Tuning the volume per atom of MgSn5O6 (P4mm) by pressure

At which pressure does the volume per atom of MgSn5O6 (P4mm) reach 16.346 Å³, within 0.100 Å³? We answered this with calculations using PBE+D3(BJ) in VASP. Calculations are available only at 0, 2, 4, 6 and 8 GPa, so the answer is limited to these settings.

We started at 6 GPa, which gives 15.230 Å³. So far the result is too low. Because pressure lowers the volume per atom, the search continued with 4 GPa and obtained 15.717 Å³.

The last two runs, joined by a straight line, suggest roughly 1.4 GPa, and the nearest setting we could use, 2 GPa, yields 16.364 Å³. This lies within the tolerance around the target of 16.346 Å³, so the search ends after three runs.